Among 14 crystals that contain lithium, I looked for one with an elastic constant C11 of 124 GPa, within 3 GPa, calculating the elastic constant C11 with AM05 in SIESTA 5.4.2 for one candidate at a time.

As a starting point, here are the formation energies of the candidates from earlier calculations.

| candidate | structure | formation energy (eV/atom) |
|---|---|---|
| LiAg7 | Fm-3m | -0.0593 |
| NaLiHgTe2 | P-4m2 | -0.5776 |
| Li2GeN2 | I4/mmm | -0.1696 |
| LiBiF6 | R-3 | -2.1961 |
| LiInSe | P4/mmm | -0.5073 |
| CsLiMoO4 | F-43m | -2.2851 |
| CsLiCrO4 | F-43m | -2.2152 |
| LiAl5S8 | F-43m | -1.1072 |
| LiAlSn | half-Heusler | -0.1394 |
| Li2SiN2 | I4/mmm | -0.4098 |
| LiBiCl6 | R-3 | -0.9305 |
| LiAlGe | half-Heusler | -0.2538 |
| CsLiWO4 | F-43m | -2.3487 |
| LiAlSi | half-Heusler | -0.1612 |

Earlier results for crystals that contain lithium show that those with a higher formation energy mostly have a higher elastic constant C11. I used this to guide the choice of candidates.

1. The first calculation, for LiAl5S8, gave 107 GPa.
2. Since this falls short of the target, I turned to a crystal with a higher formation energy, namely NaLiHgTe2 (-0.5776 eV/atom), and obtained 51 GPa.
3. The value for NaLiHgTe2 departed from the target rather than approaching it. The formation energy therefore cannot be all that matters, but the search continued. As the value was too low, I moved to LiAg7, whose formation energy of -0.0593 eV/atom is higher. It gave 123 GPa.

That result identifies the crystal I was looking for, and no further candidates were examined.